Films that contain oxygen: crystal with a given ionisation energy

Target: an ionisation energy of 6.7 eV within 0.1 eV. Candidates: 8 films that contain oxygen. Calculations: PBEsol, GPAW, one at a time. Earlier calculations give the following values of mean nearest-neighbour distance for the candidates.

| candidate | crystal structure | film | mean nearest-neighbour distance (Å) |
|---|---|---|---|
| MgZn3O4(010) | Amm2 | 11.7 Å | 1.9059 |
| SnO2(001) | P4_2/mnm | 6.4 Å | 1.9834 |
| HfSiO4(100) | P-42_1m | 6.7 Å | 1.7107 |
| SiGeO4(100) | Pmn2_1 | 8.3 Å | 1.7619 |
| Zn3Se2O(10-10) | – | 10 Å, O at the surface | 2.1884 |
| BiSbTeO2(101) | – | 8 Å, Sb at the surface | 2.3024 |
| GeSnO4(110) | I4_1md | 4.6 Å | 1.8806 |
| SiCO4(110) | C222_1 | 13.3 Å | 1.3977 |

Earlier results for films that contain oxygen show that those with a larger mean nearest-neighbour distance mostly have a lower ionisation energy. This guides the choice among the candidates.

First, Zn3Se2O(10-10). Result: 5.4 eV.

Since the last result is too low, the next candidate has a smaller mean nearest-neighbour distance: GeSnO4(110), at 1.8806 Å, giving 8.2 eV.

A straight line through the last two results puts the target at a mean nearest-neighbour distance of about 2.0455 Å. Nearest among those left: SnO2(001) (1.9834 Å), which gives 6.9 eV.

Result: no crystal found. From the results so far and the rule that guided the search, the wanted crystal should have a mean nearest-neighbour distance between 1.9834 Å and 2.1884 Å. No untried candidate lies in this interval. Closest result: SnO2(001), with 6.9 eV.